**Finding the strain along [111] under uniaxial stress that gives Sn (diamond) a chosen uniaxial stress**

At what strain along [111] under uniaxial stress is the uniaxial stress of Sn (diamond) equal to 0.7 GPa, within 0.1 GPa? r2SCAN calculations in the unnamed plane-wave code give the answer. The available settings are -2, -1, +1 and +2 %, and no others can be run.

First run: −1 %, result −0.7 GPa.

The current value is too low. It is known that more stretching needs more tensile stress. This points to +1 %, and the run there gives 0.7 GPa.

This is within the tolerance of the target, so the search ends.